# Mean nearest-neighbour distance of HfN (rock salt) versus pressure: search for a target value

The mean nearest-neighbour distance of HfN (rock salt) should reach 2.249 Å, within 0.002 Å. The pressure needed for this is found by r2SCAN calculations in the unnamed code. Only the settings 0, 5, 10 and 20 GPa are accessible to the calculations.

We start at 0 GPa and obtain 2.263 Å. The result so far is too high. The search continues on the side indicated by the fact that pressure usually brings the atoms closer together, with 10 GPa giving 2.238 Å. A linear estimate from the last two runs gives about 5.6 GPa. The closest setting available is 5 GPa, which yields 2.250 Å. This satisfies the target within tolerance, and the search ends.

All runs so far, in chronological order:

| pressure (GPa) | mean nearest-neighbour distance (Å) |
|---|---|
| 0 | 2.263 |
| 10 | 2.238 |
| 5 | 2.250 |